The pressure required for a chosen volume per atom in Si7Ge (Pmm2)

The task is to find the pressure that puts the volume per atom of Si7Ge (Pmm2) at 19.549 Å³, with a tolerance of 0.040 Å³. We calculate with PBEsol, using VASP. The available settings are 0, 1, 2, 3 and 4 GPa. There are no runs at any other setting.

First run, at 0 GPa: 20.357 Å³. The value so far is too high. Since pressure lowers the volume per atom, the next setting to try is 2 GPa, on the side that this points to. It gives 19.933 Å³. On a straight line through the last two results, the target sits at about 3.8 GPa. At 4 GPa, the nearest setting, we get 19.552 Å³. That is within the tolerance, so the search stops here.

The table lists every run described above, in the order in which they were made.

| pressure (GPa) | volume per atom (Å³) |
|---|---|
| 0 | 20.357 |
| 2 | 19.933 |
| 4 | 19.552 |